The question taken up next concerns Zr2Mo3Sn2C3 (P3m1): which pressure gives it a mean nearest-neighbour distance of 2.2377 Å, to within 0.0050 Å? It is settled by calculations with PET-OMAD-S in UPET. Calculations are available at 0, 3, 6 and 12 GPa and at no other settings.

A first calculation is made at 6 GPa and returns 2.2480 Å.

With the current result too high, the next step follows from the fact that pressure usually brings the atoms closer together. That step is 12 GPa, and its value is 2.2247 Å. Both 6 GPa and 12 GPa, adjacent in the list of settings, give results on opposite sides of the target of 2.2377 Å, and neither is close enough. The nearer is 6 GPa, with 2.2480 Å. Interpolating linearly between them gives about 8.7 GPa.